## Finding the right share of Zn replaced by Cd for a target Young's modulus of ZnO (wurtzite)

The question here: at what share of Zn replaced by Cd does the Young's modulus of ZnO (wurtzite) reach 112.2 GPa, within 3.0 GPa? We answer it with PBEsol calculations in the unnamed code. Keep in mind that the runs are limited to 0, 33.3, 50, 83.3 and 100 %.

A first run at 50 % comes out at 72.8 GPa.

That is too low, and one run cannot tell us which way to go, so we try 0 % next. It gives 110.7 GPa.

That meets the target, so we stop after two runs.